We want the biaxial strain in the (100) plane at which the mean nearest-neighbour distance of Mg2GeSnN4 (Pc) comes to 1.9691 Å, give or take 0.0008 Å. Calculations with PET-MAD-S 1.6+D3(BJ) in UPET 0.3.1 should tell us. We can run the calculations at -0.75, 0, +0.75 and +1.5 % and at no other settings.

First up is +0.75 %, giving 1.9647 Å.
So far the result is too low. We know that stretching a crystal usually moves its atoms apart, so that points to +1.5 % as the next setting. It gives 1.9695 Å.
Good enough: it is inside the tolerance band around 1.9691 Å, so no further runs are needed.
For the record, an interpolation between runs puts exactly 1.9691 Å at about +1.438 %.